The question here is at which biaxial strain in the (10-10) plane the volume per atom of CoAuAs2 (P-3m1) comes to 17.169 Å³, to within 0.030 Å³. Calculations with PBE in CP2K 2026.2 are used to find it. Calculations can be run only at the settings -1.5, 0, +1.5 and +3 %.

Our starting point is +3 %. There the result is 17.590 Å³. We know that stretching a crystal usually gives it more volume. With the current value too high, this points to 0 % as the next setting, and the run there gives 17.172 Å³. This value is close enough to the target, so the search is finished.